Matching a chosen density within a set of crystals that contain iridium

Goal of this workflow: among 11 crystals that contain iridium, find one whose density is within 0.300 g/cm³ of 17.621 g/cm³. The candidates are calculated one at a time in SevenNet 0.13.0 at the SevenNet-l3i5 level.

Each candidate's mean atomic mass is available from the outset and is listed below.

```
candidate	structure	mean atomic mass (u)
Ir8Si7Ge	R3	113
ZrIr3	Cu3Au type	167
MgIr2Sn	Heusler	132
SrIr2PbO6	P-6m2	78
CoIrRu2Si8	R3m	56
BaTiGaIr	F-43m	112
HfCo3Ir3As4	Amm2	112
CoCuRhIr	P3m1	104
MnCoIr	Imma	102
MgIrP2	R3m	70
CaIrS2O	Cmcm	62
```

Among crystals that contain iridium, a higher mean atomic mass has mostly gone with a higher density in earlier results, and the search uses this to choose candidates. For CoIrRu2Si8, the first candidate, we get 6.477 g/cm³. We need to go up, so we try MgIr2Sn, whose mean atomic mass of 132 u is higher. The calculation gives 13.559 g/cm³. Since we fell short, the next choice is ZrIr3, with a higher mean atomic mass of 167 u. Its result is 17.508 g/cm³. This crystal meets the target within the tolerance. The search took three runs in total.